Which of 9 crystals of space group P3m1 that contain tin has a longitudinal speed of sound of 4.7 km/s, within 0.2 km/s? We calculate the longitudinal speed of sound one candidate at a time with PET-OMAD-S in UPET 0.3.1. We start from the mean nearest-neighbour distance of each candidate, which earlier calculations provide. These values appear in the table below.

\begin{tabular}{lr}
\hline
candidate & mean nearest-neighbour distance (Å) \\
\hline
Si7SnC8 & 1.899 \\
Ge2SnTe2Se & 2.849 \\
Ge9Sn4C3 & 2.239 \\
HgSnAsN & 2.262 \\
SiGe4Sn8Pb3 & 2.648 \\
CaGaSnH & 2.146 \\
SiSnC2 & 1.975 \\
Si3Ge3Sn2 & 2.473 \\
Ge2SnSe2S & 2.690 \\
\hline
\end{tabular}

Earlier results for crystals of space group P3m1 that contain tin show that those with a larger mean nearest-neighbour distance mostly have a lower longitudinal speed of sound. We use this to guide the choice. The first candidate is Si7SnC8, and its longitudinal speed of sound comes out as 10.2 km/s. This is too high, so we move to a crystal with a larger mean nearest-neighbour distance: Ge2SnSe2S, with 2.690 Å. It gives 3.8 km/s. A straight line through the last two results puts the target at a mean nearest-neighbour distance of about 2.579 Å. Of the crystals left, SiGe4Sn8Pb3 comes nearest, with 2.648 Å. It gives 3.3 km/s. The result for SiGe4Sn8Pb3 moves away from the target, against the rule of thumb, so the mean nearest-neighbour distance does not decide everything. Since the value is too low, we try Si3Ge3Sn2, which has a smaller mean nearest-neighbour distance (2.473 Å). It gives 4.7 km/s. This crystal matches the target of 4.7 km/s, and the search ends.